At which pressure does the linear thermal expansion coefficient at 300 K of BaMoO4 (I4_1/a) reach 5.25 ×10⁻⁶/K, within 0.40 ×10⁻⁶/K? We answer this with PBEsol calculations in VASP 6.6.1. Only the settings 0, 3, 6 and 12 GPa are available for runs.

The search begins at 0 GPa, with a result of 12.44 ×10⁻⁶/K. 3 GPa is tried next and gives 9.40 ×10⁻⁶/K. It was the only direction left, because the first run used an extreme setting and its value was too high. A straight line through the last two runs reaches the target at about 7.1 GPa. The nearest available setting is 6 GPa, which gives 7.62 ×10⁻⁶/K. The last two runs, joined by a straight line, point to about 10.0 GPa. The closest setting we can use is 12 GPa, giving 5.18 ×10⁻⁶/K. This meets the target of 5.25 ×10⁻⁶/K within tolerance, and the search ends after four runs in total.